**Ga2AsN (P3m1): finding the biaxial strain in the (0001) plane that gives the wanted in-plane stress**

We calculate the in-plane stress of Ga2AsN (P3m1) with PBEsol in VASP at several values of the biaxial strain in the (0001) plane, and stop when it reaches −5.1 GPa within 0.4 GPa. We restrict the search to -2.4, -1.2, +1.2 and +2.4 %, since the setup allows runs at these settings only.

Our first run uses +2.4 % and returns 4.0 GPa. The last run leaves the value too high. It is known that more stretching needs more tensile stress. Accordingly, the next run takes +1.2 %, giving 2.2 GPa. A linear estimate from the last two runs puts the target near −3.7 %. We run the nearest available setting, −2.4 %, and get −4.9 GPa. This is within the tolerance, so the search ends.